**Crystals of space group R3c: a search by c/a ratio**

Using PBEsol in the unnamed code, I calculate the c/a ratio of 8 crystals of space group R3c one by one until one comes to 2.467, within 0.009.

Below is the mean atomic mass of all candidates, known before the search.

```
candidate  mean atomic mass (u)
PbZrO3                     69.3
LiOsO3                     49.0
LiTaO3                     47.2
LiNbO3                     29.6
ZnSnO3                     46.4
SnTeO3                     58.9
TiZnO3                     32.2
AlBiO3                     56.8
```

I choose the candidates using a trend from earlier results: among crystals of space group R3c, the c/a ratio is mostly smaller where the mean atomic mass is higher.

I begin the search with LiNbO3 and obtain 2.692. Too high. The next candidate should have a higher mean atomic mass, so I pick ZnSnO3 (46.4 u), which gives 2.654. This is too high, so I take a crystal with a higher mean atomic mass next: AlBiO3, whose mean atomic mass is 56.8 u. It gives 2.473. With this result I have found the crystal I was looking for.